Which strain along [0001] under uniaxial stress gives Li2Sb2Te3O3 (R3) a mean nearest-neighbour distance of 2.338 Å, within 0.001 Å? This is determined with PBEsol in VASP 6.6.1. Runs are possible only at the following settings: -3, -2, -1 and 0 %.

First run at 0 %: 2.346 Å. The value so far is too high. Since stretching a crystal usually moves its atoms apart, the next run uses -2 %, which gives 2.339 Å. This meets the target within the tolerance. The search ends after two runs.